## CdAs2 (I4_122): density as a function of biaxial strain in the (001) plane

The aim was to find the biaxial strain in the (001) plane at which the density of CdAs2 (I4_122) reached 5.911 g/cm³, within 0.010 g/cm³. This was determined by calculations with PBEsol in VASP. Only the settings -3, -2, -1 and 0 % were accessible to the calculations.

The first run, at 0 %, gave 5.885 g/cm³.
The current value was too low, and because stretching a crystal usually lowers its density, the search turned to the side this implied. At -1 % the result was 5.955 g/cm³.
No available setting met the tolerance. The target, 5.911 g/cm³, fell between the results at -1 % and 0 %, and of these 0 % came nearest, giving 5.885 g/cm³. Linear interpolation between them suggested a setting of about -0.4 %.